Among 12 crystals of space group Pm that contain sulfur, one with a mean nearest-neighbour distance of 1.7550 Å, within 0.0300 Å, is sought. Each candidate gets a separate PBEsol calculation in VASP.

For guidance, the mean atomic mass of each candidate is given here.

| candidate | mean atomic mass (u) |
|---|---|
| Cu3AgAs4S4 | 60.54 |
| Li2SeC2SN2 | 22.12 |
| NaAuH2S2 | 47.68 |
| Y4S3O3 | 49.98 |
| Cd2Hg2Se3S | 111.87 |
| Pb4TeSeS2 | 137.44 |
| Mg3CdHgSe4S | 73.39 |
| MgZn4Hg3S8 | 71.50 |
| La8SeS7O4 | 73.93 |
| Ge3SnS4 | 58.10 |
| Cd2Hg2TeSe2S | 117.95 |
| BaPbC2S2N2Cl2 | 53.16 |

Earlier results for crystals of space group Pm that contain sulfur show that a higher mean atomic mass mostly goes with a larger mean nearest-neighbour distance. This guides the choice.

The first run, on Ge3SnS4, yields 2.5542 Å.

Above the target. Next is Li2SeC2SN2, whose mean atomic mass is lower at 22.12 u, giving 1.4988 Å.

Too low, so the search moves to a higher mean atomic mass and takes NaAuH2S2 (47.68 u), which yields 1.7609 Å.

The search ends here. This crystal meets the target of 1.7550 Å.